Screening crystals that contain niobium by formation energy

Calculations with PBEsol, run in GPAW, are used here to find which of 15 crystals that contain niobium has a formation energy of -1.420 eV/atom, within a tolerance of 0.100 eV/atom, testing one candidate at a time.

Here is the volume per atom for each candidate, as found in earlier calculations.

```
candidate	structure	volume per atom (Å³)
ZrNbN2	P4/mmm	11.06
NbIr2RuO8	Cmmm	10.77
TaNbN	P3m1	13.30
Hf3Nb3Si2	R32	17.53
TaNbSe8	P422	22.00
Sr2NbAlO6	P4/mmm	11.84
TaNbW2	C2/m	16.46
HfNbNi2	P4/mmm	14.78
NbWSiC	R3m	13.38
Nb5Mo3	R32	16.97
NbW2	I4/mmm	16.20
TiNbAl2	Amm2	16.11
Nb2W2Si3Ge	Pmm2	15.31
Nb4CN2	I-4m2	11.85
Sr2NbSnO6	P4/mmm	13.25
```

In earlier results for crystals that contain niobium, the volume per atom and the formation energy have mostly risen together, so that a larger volume per atom meant a higher formation energy. The search follows this trend.

The calculation for Hf3Nb3Si2, the first candidate, gives -0.322 eV/atom.

The last result lies above the target, which calls for a smaller volume per atom. The candidate NbWSiC, at 13.38 Å³, yields -0.231 eV/atom.

Contrary to what the volume per atom suggested, NbWSiC takes the result further from the target. The rule of thumb has its limits, and we carry on. To bring the value down toward the target, we take NbIr2RuO8, with a smaller volume per atom of 10.77 Å³. Its result is -1.412 eV/atom.

NbIr2RuO8 meets the target with -1.412 eV/atom, after three runs.